We look for a crystal among 13 crystals with the zinc-blende structure with a maximum zone-centre phonon frequency without LO shift of 153 cm⁻¹. A result within 7 cm⁻¹ counts. Each candidate is calculated on its own with SevenNet-0 in SevenNet 0.13.0.

Below is the mean nearest-neighbour distance of each candidate. These numbers are from earlier calculations.

```
candidate  mean nearest-neighbour distance (Å)
GaSb                                    2.6923
ZnTe                                    2.6779
NbN                                     2.0744
VN                                      1.9224
AlP                                     2.3832
SiGe                                    2.4234
ZnS                                     2.3604
AlAs                                    2.4805
GeSn                                    2.6910
TaGe                                    2.5125
InSb                                    2.8730
InP                                     2.5795
TaN                                     2.0621
```

I used a trend from earlier results for crystals with the zinc-blende structure. In these, a larger mean nearest-neighbour distance mostly comes with a lower maximum zone-centre phonon frequency without LO shift.

Our first candidate is AlAs, with a calculated maximum zone-centre phonon frequency without LO shift of 289 cm⁻¹. Since the result is too high, we look for a larger mean nearest-neighbour distance. InSb has 2.8730 Å. Its result is 153 cm⁻¹. This result is within the tolerance, so the search is over. This is the crystal we wanted.